Calculations with HSE06 in the unnamed code are used, one candidate at a time, to find which of 11 crystals that contain tin reaches a formation energy of -3.16 eV/atom, allowing 0.10 eV/atom. The mean atomic mass of every candidate is already known and is listed below.

| candidate | structure | mean atomic mass (u) |
|---|---|---|
| InSn3 | I-42d | 117.74 |
| Si6GeSn5N16 | P1 | 37.81 |
| CuSn2 | fluorite | 100.32 |
| NiSn | NiAs type | 88.70 |
| Sr2TiSnO6 | I4/m | 43.78 |
| CuAuPd4Sn2 | Pmmm | 115.45 |
| CeSnO4 | P4/nmm | 53.80 |
| ZnSnSbP | Cc | 84.21 |
| Zr4Ti3SnO16 | Pmm2 | 36.80 |
| ZnSnSb2 | I-42d | 106.90 |
| SnSiO4 | F-43m | 35.13 |

Within crystals that contain tin, previous results suggest that a higher mean atomic mass usually comes with a higher formation energy, so the mean atomic mass serves as a guide.

The crystal NiSn comes first, and its formation energy turns out to be -0.28 eV/atom.

As the result is too high, the search moves to a lower mean atomic mass and takes Zr4Ti3SnO16 (36.80 u), which comes out at -3.13 eV/atom.

This result lies within the tolerance, and the crystal is the one sought.